Goal: a density of 14.40 g/cm³ for Cu4Au3 (Imm2), within 0.01 g/cm³, by choice of biaxial strain in the (001) plane. The runs are done with PBEsol in Quantum ESPRESSO 7.5. The choice of settings is limited to -2, -1, 0, +1 and +2 %.

The search begins at -2 %, with a result of 14.62 g/cm³. The value so far is too high. Since stretching a crystal usually lowers its density, the next run uses -1 %. It gives 14.55 g/cm³. From the last two runs, a linear estimate gives roughly +1.1 %. The nearest setting is +1 %, with a result of 14.40 g/cm³. The deviation from the target of 14.40 g/cm³ is within the tolerance, so no further runs are needed.